Which of these 10 crystals that contain aluminium has a minimum direct gap of 1.006 eV, within 0.100 eV? We'll check them one by one, using WC in GPAW.

First, the mean atomic mass. We already have it for all of them:

```
candidate      structure  mean atomic mass (u)
YAlN2               R-3m                    36
AlN             wurtzite                    20
AlN          zinc blende                    20
AlAgSe2            I-42d                    73
Al3Sb2As           I-4m2                    67
AlGaBAs3            P3m1                    55
AlB2N3              Imm2                    15
ZnAl2S4           spinel                    35
CaAlInTe2S2           C2                    72
Al2GaAs3            P3m1                    58
```

Earlier results for crystals that contain aluminium show a pattern. Those with a higher mean atomic mass mostly have a smaller minimum direct gap. We use that to pick the next candidate.

First candidate: Al3Sb2As. Result: 0.901 eV. Too low. So next we want a lower mean atomic mass. That's Al2GaAs3, at 58 u. It gives 1.038 eV. This crystal fits. The search ends here.